# Finding a crystal with a wanted maximum zone-centre phonon frequency without LO shift among crystals of space group Cm

We calculate the maximum zone-centre phonon frequency without LO shift of 13 crystals of space group Cm with PET-MAD-S 1.6+D3(BJ) in UPET 0.3.1, one candidate at a time, until one comes within 20.00 cm⁻¹ of 337.51 cm⁻¹.

Earlier calculations give the mean nearest-neighbour distance of all candidates, collected in the following table.

```
candidate,mean nearest-neighbour distance (Å)
BiSb3Te4Se2,2.964
Zn5PbSe3S3,2.388
Ga2In3Sb5,2.710
WMoO4,2.013
AlGaIn3Sb5,2.696
Bi2Sb4Te7Se2,2.957
HgCdSe2,2.641
AlIn7Te8,2.774
Al2Ga2InAs5,2.457
Al4In3As2P5,2.418
AlB2PN2,1.580
AlIn7S8,2.473
SbAsTe2Se,2.848
```

Earlier results for crystals of space group Cm show that those with a larger mean nearest-neighbour distance mostly have a lower maximum zone-centre phonon frequency without LO shift. This guides which candidate to try next.

1. To begin, we calculate BiSb3Te4Se2 and obtain 179.20 cm⁻¹.
2. That is too low, so we move to a crystal with a smaller mean nearest-neighbour distance: AlIn7Te8, at 2.774 Å. It gives 333.05 cm⁻¹.

That matches 337.51 cm⁻¹ within the tolerance, so this crystal is the one, found after two runs.